## Finding among crystals of space group Pmm2 that contain selenium a crystal with a target mean nearest-neighbour distance

The exercise asked which of 9 crystals of space group Pmm2 that contain selenium had a mean nearest-neighbour distance of 2.408 Å, within 0.020 Å. The mean nearest-neighbour distance was calculated with PBEsol in VASP, one candidate at a time. The mean atomic mass of each candidate was already known and was listed in the table below.

| candidate | mean atomic mass (u) |
|---|---|
| MgBeCd2Se4 | 71.75 |
| MnBeSeS | 43.75 |
| Zn4SeS3 | 54.58 |
| MgHgTeSe | 107.87 |
| Cd4Te3Se | 113.93 |
| Zn4Te3Se | 90.41 |
| Ge2SeS | 64.07 |
| Hg4Te3Se | 158.02 |
| Zn4TeSe3 | 78.25 |

Earlier data on crystals of space group Pmm2 that contain selenium showed a higher mean atomic mass mostly paired with a larger mean nearest-neighbour distance. The next candidate was chosen with this in mind.

1. Starting with MnBeSeS, we found a mean nearest-neighbour distance of 2.228 Å.
2. Since the value was below the target, the search moved to a higher mean atomic mass with Zn4TeSe3, at 78.25 u, which gave 2.466 Å.
3. The linear estimate from the last two runs was a mean atomic mass of about 69.84 u. Among the crystals left, MgBeCd2Se4, at 71.75 u, was nearest, and its calculation gave 2.417 Å.

The result was within the tolerance of the target, which identified this crystal as the one sought.